## Choice of strain along [001] under uniaxial stress for a target transverse strain in BaLiGaP2 (I-4m2)

The task in this entry is to find the strain along [001] under uniaxial stress at which the transverse strain of BaLiGaP2 (I-4m2) comes to -0.371 %, with a tolerance of 0.040 %. I use PBE+D3 in GPAW. The available settings are limited to -2, -1, +1 and +2 %. No other settings can be run.

I start at +1 % and obtain -0.196 %. So far the result is too high. It is known that a crystal that is stretched in one direction usually shrinks across it. This points me to +2 %, and that run gives -0.376 %. This meets the target of -0.371 % within the tolerance, so no further run is needed. Interpolation between the runs puts exactly -0.371 % at about +1.97 %.